Screening crystals that contain tin for a wanted band gap

This search goes through 10 crystals that contain tin to find one with a band gap of 2.42 eV, within 0.10 eV. The band gap is calculated for one candidate at a time, using RS-DDH in VASP 6.6.1. The crystal structures had been relaxed with HSE06 before these calculations. For each candidate the mean atomic mass is already available:

```
candidate,structure,mean atomic mass (u)
Li8ZrSnO8,Amm2,21.86
Ti2SnPbO6,I4mm,51.76
MgSnO3,R-3,38.20
Li8SnPbO8,Amm2,28.30
ZrSnO4,Pmmn,45.66
Li8SiSnO8,Amm2,18.35
SrSnO3,Imma,50.87
SnSiO4,P6_3,35.13
SrSnO3,Pnma,50.87
ZnSnO3,R-3,46.42
```

The choice is guided by a trend seen in earlier results for crystals that contain tin: the ones with a higher mean atomic mass mostly have a smaller band gap.

1. We start with Li8SiSnO8, which gives 6.74 eV.
2. That is too high. The next candidate, Ti2SnPbO6, has a higher mean atomic mass (51.76 u) and gives 2.45 eV.

This is close enough to the target of 2.42 eV, so the search ends with this crystal after two runs.